This record follows a search through 8 single layers for an electron affinity of 5.25 eV, within 0.04 eV. Each candidate is calculated in turn with SCAN, using GPAW 26.7.0. Before these calculations, all structures had been relaxed with r2SCAN.

We already have the band gap of every candidate from earlier calculations. These values are:

```
candidate  band gap (eV)
BiClO              3.053
BiBrO              2.711
Sn3Se4S2           1.213
W2MoS6             1.708
ZrSeS              1.206
TiSeS              0.893
GeSnSe4            0.456
BiIO               1.785
```

The choice is guided by what earlier results show for single layers: where the band gap is larger, the electron affinity is mostly smaller.

The first candidate is TiSeS, whose electron affinity comes out at 5.81 eV.

Since the result exceeds the target, the next choice is BiIO, whose band gap of 1.785 eV is larger. It yields 4.80 eV.

Drawing a straight line through the last two results, we expect the target near a band gap of 1.388 eV. Sn3Se4S2, with 1.213 eV, is the nearest remaining candidate and gives 5.24 eV.

So this is the crystal that was looked for, and no further candidates need to be checked.